Identifying a crystal with a target band gap among crystals that contain tin

The task was to identify which of 14 crystals that contain tin has a band gap of 1.256 eV within 0.100 eV. The band gap was computed successively for individual candidates with HSE06@PBE in GPAW. Prior to these calculations, the geometries were relaxed with rev-vdW-DF2. The mean atomic mass of each candidate is already known and is listed below.

| candidate | structure | mean atomic mass (u) |
|---|---|---|
| ZnSnSe2 | R3m | 85.51 |
| Ge7SnSe6S2 | Pm | 72.82 |
| CaSn3O4 | Cm | 57.53 |
| CdSnF4 | R-3m | 51.19 |
| CdSn3O4 | C2/m | 66.57 |
| GeSnTeS | Pmc2_1 | 87.75 |
| SrSn3O4 | Cm | 63.47 |
| SnPbO2 | P4mm | 89.48 |
| SrSnF4 | P4/nmm | 47.05 |
| ZnSnSeS | P-6m2 | 73.78 |
| BaSn3O4 | Cm | 69.68 |
| BaSn2PbF8 | C2/m | 61.16 |
| CdSn3O4 | Cm | 66.57 |
| Sn4Se5S3 | Cm | 80.49 |

Among crystals that contain tin, a higher mean atomic mass has mostly been found together with a smaller band gap in earlier results, and the selection of candidates was guided accordingly.

The first candidate, ZnSnSeS, gives a band gap of 1.875 eV. As the result exceeds the target, we turned to a crystal with a higher mean atomic mass, namely ZnSnSe2 (85.51 u), which yields 0.886 eV. Linear estimation from the two most recent results points to a mean atomic mass of about 81.12 u. Among the remaining crystals, Sn4Se5S3, with 80.49 u, is closest and gave 1.296 eV. With the tolerance met, this crystal is identified as the one sought.